We sought the biaxial strain in the (100) plane at which the band gap of SiO2 (rutile) reaches 8.108 eV to within 0.040 eV, using G0W0@PBE calculations in ABINIT. The geometries were taken from earlier relaxations performed with PBEsol. Runs are available at -1.6, -0.8, 0, +0.8 and +1.6 % and at no other settings.

At 0 %, the initial run gave a value of 7.903 eV. The value is too low, and one point alone does not indicate the direction of the trend. A second run at -1.6 % gave 8.350 eV. From a linear estimate through the last two runs, the target should be reached at roughly -0.73 %. At -0.8 %, the closest accessible setting, the value was 8.118 eV. The result is within the tolerance, and no further runs were needed. In total the search took three runs.